Here, optB88-vdW calculations in CP2K 2026.2 locate the biaxial strain in the (11-20) plane that gives HfMoN2 (P-6m2) a volume per atom of 10.93 Å³ to within 0.01 Å³. Only the settings 0, +0.5, +1 and +1.5 % are available for this search.

Starting at 0 %, the calculation gives 10.86 Å³. So far the result is too low, and stretching a crystal usually gives it more volume. The next run therefore uses +0.5 % and yields 10.93 Å³. This meets the target of 10.93 Å³ within the tolerance, so no further run follows.